The task is to find a crystal among 13 crystals of space group C2 that contain arsenic whose estimated Vickers hardness is 3.5 GPa. A deviation of 0.1 GPa is allowed. We calculate one candidate after another with PET-OMAD-S in UPET 0.3.1. For each candidate, the volume per atom is already known from previous calculations. The table collects them.

```
candidate       volume per atom (Å³)
AlIn3Sb2As2                   29.753
Al2GaIn2Sb4As                 29.728
Al2Ga2InSb4As                 28.585
Al2Ga4AsP2N3                  15.262
Al2Ga4As3P2N                  19.389
Al2Ga4As3P3                   21.448
Ga6Sb2AsP3                    23.084
Al2In2SbAs2P                  26.047
In2B2SbAs2P                   20.057
AlIn4As3P2                    25.872
Al4GaInAs2P4                  21.942
In7As2P5                      26.175
Al4GaIn5Sb8As2                30.302
```

Earlier data on crystals of space group C2 that contain arsenic help here. In these, the estimated Vickers hardness is mostly lower where the volume per atom is larger. This tells us which candidate to try.

The first calculation is for Al2Ga2InSb4As. It gives 3.9 GPa. Too high. We move to a larger volume per atom and choose Al2GaIn2Sb4As (29.728 Å³). The result is 3.7 GPa. This is too high. So we pick a crystal with a larger volume per atom: Al4GaIn5Sb8As2, with 30.302 Å³. It gives 3.5 GPa. This crystal meets the tolerance. The search ends after three runs.